The workflow varies the biaxial strain in the (100) plane for AlWMo2 (P2/m). It stops when the calculated density is within 0.02 g/cm³ of 10.40 g/cm³. All runs use EAM in LAMMPS 22 Jul 2025. Only the settings -1.6, -0.8, 0, +0.8 and +1.6 % are available for runs.

At 0 %, the first run gives 10.22 g/cm³.

The current value is too low. It is known that stretching a crystal usually lowers its density. The search therefore moves to -1.6 %, which gives 10.41 g/cm³.

The result is close enough to the target. The search finishes after two runs.